I looked for the pressure that brings the volume per atom of AlGaIn2O6 (R3) to 10.48 Å³, within 0.03 Å³, using PBEsol in VASP 6.6.1 and trying one setting after another. Runs are possible only at 0, 3, 6, 9 and 12 GPa, so that is the set of settings to choose from.

The first run, at 0 GPa, gave 10.65 Å³. Since the value was too high and pressure lowers the volume per atom, the sensible next step was 3 GPa. It gave 10.47 Å³. Since this lies within the tolerance, the search was complete after two runs.